## The band gap of SnPbP2 (P3m1) as a function of the share of Sn replaced by Ge

The question here is at which share of Sn replaced by Ge the band gap of SnPbP2 (P3m1) comes to 0.378 eV, to within 0.020 eV. Calculations with r2SCAN+D3(BJ) in VASP are used to find it. Keep in mind that runs are possible at 0, 33.3, 66.7 and 100 % and at no other settings.

We begin at 66.7 %, which gives 0.595 eV. The result exceeds the target, and we do not yet know which way to go. So we try 0 %, where the value is 0.853 eV. We moved the wrong way, and the next run is at 100 %, on the other side. It yields 0.386 eV. That lies close enough to the target of 0.378 eV, and the search is complete after three runs.